For Mg5In (P-62m), a mean nearest-neighbour distance of 3.1662 Å is wanted, with a tolerance of 0.0006 Å. The biaxial strain in the (0001) plane is changed from run to run, and the mean nearest-neighbour distance is calculated each time with PBE in VASP. Calculations can be run only at the following settings: 0, +0.8, +1.6 and +2.4 %.

The search is started at 0 %, where 3.1729 Å is obtained.

The search was started at an extreme setting, and the result came out too high. Only one direction is left open. With +1.6 %, the next run yields 3.1634 Å.

The next setting is found with a straight line through the last two runs, which meets the target at about +1.13 %. At +0.8 %, the nearest setting available, a value of 3.1665 Å is obtained.

The result is close enough to the target, 3.1662 Å, and no further runs are needed. In total, three runs were made.